### Finding a crystal with a specified formation energy among crystals that contain tin

Which of 11 crystals that contain tin reaches a formation energy of -1.542 eV/atom, within 0.070 eV/atom? We answer by computing candidates in turn with RPBE in VASP. For each candidate, the volume per atom is known from previous calculations. These values are shown below.

\begin{tabular}{lrr}
\hline
candidate & structure & volume per atom (Å³) \\
\hline
CoCuSn2 & Pnnm & 18.51 \\
CuAuSn2 & Pnnm & 22.28 \\
ZrHfGeSnO8 & I-4 & 11.49 \\
HfRuSn2O6 & P4/mmm & 13.59 \\
SnO2 & rutile & 12.86 \\
SnSiO4 & P-3m1 & 22.64 \\
CuAgSn2 & Pnnm & 22.40 \\
Si22GeSn & P1 & 21.46 \\
WSnO5 & Pmc2\_1 & 13.89 \\
Pd3Sn & Cu3Au type & 16.87 \\
Ge2SnO6 & C222 & 19.13 \\
\hline
\end{tabular}

The choice of candidates follows a trend in earlier results for crystals that contain tin. There, a larger volume per atom mostly comes with a higher formation energy.

Ge2SnO6 is calculated first. The result is -1.364 eV/atom. The result is too high. We therefore pick a crystal with a smaller volume per atom: CoCuSn2, at 18.51 Å³. It gives 0.003 eV/atom. Against the rule of thumb, CoCuSn2 increases the distance to the target. The volume per atom is thus not all that counts. Since the value is above the target, we try ZrHfGeSnO8, with a smaller volume per atom of 11.49 Å³. This gives -2.333 eV/atom. A linear estimate from the last two results suggests a volume per atom near 13.87 Å³. The closest remaining candidate is WSnO5, with 13.89 Å³. Its result is -1.608 eV/atom. With this result inside the tolerance, the search identifies this crystal and stops.